This entry searches 14 crystals that contain platinum for a Young's modulus of 70 GPa, within 8 GPa. Each candidate is calculated in turn with SevenNet-l3i5 in SevenNet.

The formation energies of the candidates come from earlier calculations. They are as follows.

```
candidate       structure  formation energy (eV/atom)
Co4NiCu2Pt           P2/m                      0.0331
ThPtSn       half-Heusler                     -1.0688
La9Pd2Pt4              P1                     -0.8920
Cs4PtIrF12          P-3m1                     -2.2344
PtIrSiGe               Pm                     -0.5577
FeNi2Pt              Pmmm                     -0.1027
CoNiPt               P3m1                      0.0459
CoNi6Pt            P4/mmm                     -0.0155
TiPtSi               Pnma                     -1.0189
Ni3Pt2RuSi3          Amm2                     -0.6483
MnCoNi3Pt3          P-4m2                     -0.1852
NiPdPt4Ge3             Pm                     -0.4016
NiPtSi       half-Heusler                     -0.6283
Co2NiPtSi8            R3m                     -0.4634
```

Earlier results for crystals that contain platinum show that a higher formation energy mostly goes with a higher Young's modulus. This guides the choice of candidates. Starting with PtIrSiGe gives 93 GPa. Above the target. The search turns to Ni3Pt2RuSi3, whose formation energy is -0.6483 eV/atom, a lower value. Its result is 154 GPa. Ni3Pt2RuSi3 did not behave as the rule of thumb expects. Its result went further from the target. So the formation energy alone does not decide. Since the result is too high, ThPtSn follows, its formation energy being lower at -1.0688 eV/atom. It gives 68 GPa. This crystal is the match. The search took three runs.